Using LDA in CP2K 2026.2, we calculated the band gap for one candidate at a time in order to find which of 10 crystals of three elements reaches 3.9 eV within 0.1 eV. The crystal structures used in these calculations had previously been relaxed with PBE.

The mean atomic mass, which is already known for every candidate, is listed below.

<table>
<tr><th>candidate</th><th>structure</th><th>mean atomic mass (u)</th></tr>
<tr><td>MgZn4O5</td><td>R3m</td><td>36.6</td></tr>
<tr><td>Ni8Si3Ge5</td><td>Pm</td><td>57.3</td></tr>
<tr><td>FeAsO3</td><td>R3m</td><td>35.8</td></tr>
<tr><td>ScAlO3</td><td>C2/m</td><td>24.0</td></tr>
<tr><td>MgI2O6</td><td>P2_1</td><td>41.6</td></tr>
<tr><td>Ga3InSb4</td><td>R3m</td><td>101.4</td></tr>
<tr><td>MoSnO4</td><td>Cmmm</td><td>46.4</td></tr>
<tr><td>YInN2</td><td>P4/nmm</td><td>57.9</td></tr>
<tr><td>SiPbC2</td><td>P3m1</td><td>64.8</td></tr>
<tr><td>ZrTiO4</td><td>P2_12_12</td><td>33.8</td></tr>
</table>

Among crystals of three elements, earlier results show that a higher mean atomic mass generally goes with a smaller band gap. This trend guided the choice of candidates.

The search started with MgI2O6, yielding 3.2 eV. To raise the value, a candidate with a lower mean atomic mass was selected. ZrTiO4, with 33.8 u, gave 2.5 eV. The calculation for ZrTiO4 moved the result in the wrong direction, showing that other factors besides the mean atomic mass play a part. The search went on. To raise the value, a candidate with a lower mean atomic mass was selected. ScAlO3, with 24.0 u, gave 3.9 eV. As the value lies within the tolerance, this is the crystal sought, found after three runs.